The question was at which biaxial strain in the plane normal to [001] the shortest interatomic distance of CdSe (wurtzite) would reach 2.607 Å, within 0.001 Å, and we answered it with PBEsol calculations in the unnamed plane-wave code. Only the settings -3, -2.4, -1.8, -1.2, -0.6 and 0 % are admissible for the calculations.

The first run, at −1.2 %, gave 2.620 Å.
At this point the value was too high. We knew that stretching a crystal usually moves its atoms apart, so we moved to −1.8 %, which gave 2.614 Å.
The linear estimate from the last two runs put the target at about −2.50 %, so we went to −2.4 %, the nearest available setting. That gave 2.609 Å.
The last change helped but fell short, so the next run went further, at −3 %, and gave 2.604 Å.
We had bracketed 2.607 Å between the neighbouring settings −3 % and −2.4 %, but both results missed it by more than the tolerance. −2.4 % was the closer, with 2.609 Å. If we drew a straight line between the two, it met the target at around −2.64 %.

For reference, this is every run we made, listed in the order we made them.

| strain (%) | shortest distance (Å) |
|---|---|
| −1.2 | 2.620 |
| −1.8 | 2.614 |
| −2.4 | 2.609 |
| −3 | 2.604 |